The objective was a strain normal to the plane of 0.8 % (tolerance 0.2 %) for Ti3Al2Co2 (C2/m), adjusted through the biaxial strain in the (001) plane. Runs were done in MACE 0.3.16 with MACE-MPA-0. No runs could be made outside the settings -1.5, -0.75, +0.75 and +1.5 %.

At +0.75 %, the initial run yielded -0.8 %.

Because a crystal that is stretched in a plane usually gets thinner across it, and because the value so far was too low, the search continued with -0.75 %. This run gave 0.8 %.

This was within the tolerance, and the search ended after two runs.